Identification among crystals of space group P4/mmm of a crystal with a given density

The aim is to identify, among 10 crystals of space group P4/mmm, one whose density equals 6.467 g/cm³ within 0.300 g/cm³. Each candidate is calculated separately in SIESTA 5.4.2 using LDA.

The mean atomic mass of each candidate is already known and is listed below.

| candidate | mean atomic mass (u) |
|---|---|
| Sc3InN4 | 38.2 |
| Ba2HfGeO6 | 62.2 |
| CuPt | 129.3 |
| HfTaGe2 | 126.2 |
| Al2TeSe | 65.1 |
| FeNi | 57.3 |
| SrPdO2 | 56.5 |
| TiAl | 37.4 |
| CoWSi2 | 74.7 |
| HfNbC2 | 73.9 |

Previous results for crystals of space group P4/mmm suggest that the density is mostly higher when the mean atomic mass is higher, and the candidates are chosen accordingly.

The initial calculation, for CuPt, returns 16.589 g/cm³. With the value too high, TiAl is chosen next for its lower mean atomic mass of 37.4 u. The calculation returns 4.040 g/cm³. A linear estimate from the two most recent results places the target near a mean atomic mass of 55.2 u. The closest remaining candidate is SrPdO2 (56.5 u), which yields 6.989 g/cm³. That is too high, so the next candidate has a lower mean atomic mass: Sc3InN4, at 38.2 u. It gives 5.611 g/cm³. The search ends here without a match. Judging by the results obtained so far and by the rule that guided the search, the crystal sought should have a mean atomic mass between 38.2 u and 56.5 u, yet none of the candidates not yet computed falls within that interval. The closest value found was that of SrPdO2, at 6.989 g/cm³.